The question is which of 16 crystals that contain caesium has a refractive index of 1.653, within 0.020. We calculate the refractive index with PBE in VASP, one candidate at a time.

We can start from what earlier calculations tell us, namely the band gap of each candidate:

\begin{tabular}{lrr}
\hline
candidate & structure & band gap (eV) \\
\hline
Cs3IO & P6\_3/mmc & 1.5 \\
Cs2HgPbF6 & P4/mmm & 0.6 \\
Cs2PbF6 & Fm-3m & 3.7 \\
CsRbSnCl6 & F-43m & 2.6 \\
CsRb2KI2Br2 & I-4m2 & 3.8 \\
CsRbClF & P4mm & 4.8 \\
Cs2Na2TeS & P2\_1/m & 2.0 \\
Cs2NaLuCl6 & Fm-3m & 5.3 \\
CsRbCl2O6 & R3m & 5.4 \\
CsLuS2 & R-3m & 2.1 \\
Cs2PtCl6 & Fm-3m & 2.0 \\
CsTlI2 & P-3m1 & 2.9 \\
CsRb3H2Br2 & I4/mmm & 2.8 \\
CsRb3I2Br2 & I4/mmm & 3.8 \\
CsBr & rock salt & 4.3 \\
CsRbGeF6 & F-43m & 6.0 \\
\hline
\end{tabular}

Among crystals that contain caesium, a larger band gap has mostly gone with a lower refractive index in earlier results, so we can use the band gap as a guide.

So we try Cs2Na2TeS first, and the refractive index is 2.032.

The value is above the target, so we move to CsRbClF, with its larger band gap of 4.8 eV. It gives 1.476.

Since that's too low, we look for a smaller band gap. For Cs2PbF6 the band gap is 3.7 eV, and the result is 1.462.

Against what the rule of thumb suggests, Cs2PbF6 takes us further from the target, which shows the band gap isn't the whole story. We're under the target, so the next candidate should have a smaller band gap. CsRbSnCl6 has 2.6 eV, and it comes out at 1.647.

So this crystal is the match, and the search ends after four runs.